The question here is which share of In replaced by Ga brings the lattice parameter c of In2SbAs (P-4m2) to 6.08 Å, within 0.02 Å. We answer it with PBE calculations in the unnamed plane-wave code. Only 0, 25, 50, 75 and 100 % are available as settings for the runs.

The first run, at 0 %, gives 6.42 Å. The opening run sat at one end of the range of settings, and its value was too high. With only one direction left to explore, we move to 50 %, which produces 6.24 Å. A linear estimate from the last two runs points to about 94 %. The nearest setting we can use is 100 %, and it gives 5.99 Å. The last two runs, joined by a straight line, reach the target at roughly 82 %. So the next run is at 75 %, the nearest setting available, giving 6.09 Å. That is within the tolerance, so the search ends here after four runs.